**Finding the biaxial strain in the (110) plane that gives AlAs (zinc blende) a chosen phonon-limited hole mobility at 300 K in the strained plane**

The question here is at which biaxial strain in the (110) plane the phonon-limited hole mobility at 300 K in the strained plane of AlAs (zinc blende) reaches 458 cm²/(V s), within 20 cm²/(V s). I answered it with PBEsol calculations in Quantum ESPRESSO 7.5. For the mobility, the bands were fitted to HSE06 in VASP, and the electron–phonon couplings come from a GGA in Quantum ESPRESSO. Runs are possible only at the following settings: -2.4, -1.6, -0.8 and 0 %.

The search begins at 0 %. Here the result is 189 cm²/(V s). The first result, taken at the outermost setting, was under the target. The search can only move one way from there, so −1.6 % followed, giving 448 cm²/(V s). This value is close enough to 458 cm²/(V s). No further runs are needed.